We searched for the biaxial strain in its plane at which the maximum zone-centre phonon frequency without LO shift of GaTlS2 (single layer) equals 308.9 cm⁻¹ to within 1.0 cm⁻¹. All runs used PET-MAD-S 1.6 as implemented in UPET. The accessible settings are restricted to -1, 0, +1 and +2 %.

A first calculation at +2 % yielded 300.9 cm⁻¹. At the end of the range, the first run fell short of the target. This leaves only settings on one side as candidates. We therefore turn to 0 %. It gives 316.1 cm⁻¹.

A straight line through the last two runs reaches the target at about +0.9 %. The nearest available setting is +1 %, which gave 308.7 cm⁻¹. The target of 308.9 cm⁻¹ was met at +1 %, with 308.7 cm⁻¹, after three runs.